The density of SrTi2PbO6 (I4mm) as a function of strain along [001] under uniaxial stress, with a search for a target value

Here I determine, with MACE-MPA-0 calculations in MACE, the strain along [001] under uniaxial stress at which SrTi2PbO6 (I4mm) has a density of 6.410 g/cm³ within 0.004 g/cm³. The available settings are -2.25, -1.5, -0.75 and 0 %, and I have no runs between them.

The first run, at -2.25 %, gives 6.437 g/cm³. The value so far is too high. Since stretching a crystal usually lowers its density, I moved to -1.5 %, which gave 6.409 g/cm³. This is within the tolerance, so I stopped after two runs. Interpolating between the runs, I estimate that exactly 6.410 g/cm³ lies at about -1.527 %.